Finding the pressure at which FePd2Pt (Heusler) reaches a target density

This section seeks the pressure that brings the density of FePd2Pt (Heusler) to 13.28 g/cm³, within 0.02 g/cm³. The calculations are done with r2SCAN in VASP 6.6.1. Within this work, runs are possible at 0, 2, 4, 6 and 8 GPa and at no other settings.

At 0 GPa, the first run yields 13.04 g/cm³. It is known that pressure raises the density. With the present value too low, the next run therefore uses 4 GPa, which yields 13.29 g/cm³. With this value inside the tolerance, the search is complete after two runs. An interpolation between the runs puts exactly 13.28 g/cm³ at about 3.84 GPa.